Determination of the biaxial strain in the (010) plane required for a target density in ZrHf3O8 (C222)

Calculations at the PBEsol level with VASP were used to find the biaxial strain in the (010) plane for which the density of ZrHf3O8 (C222) equals 7.41 g/cm³ to within 0.01 g/cm³. The search is limited to the values -1, 0, +1 and +2 %, at which calculations can be performed.

The first calculation, performed at −1 %, yielded 7.58 g/cm³. The value obtained so far was too high. Since stretching a crystal usually lowers its density, the search moved to 0 %, which gave 7.53 g/cm³. A straight line through the last two runs reaches the target at about +2.4 %. The nearest available setting, +2 %, gave 7.41 g/cm³. This is within the tolerance, and the search was therefore ended.

The following table collects every run described in this section, in the sequence in which it was carried out.

| strain (%) | density (g/cm³) |
|---|---|
| −1 | 7.58 |
| 0 | 7.53 |
| 2 | 7.41 |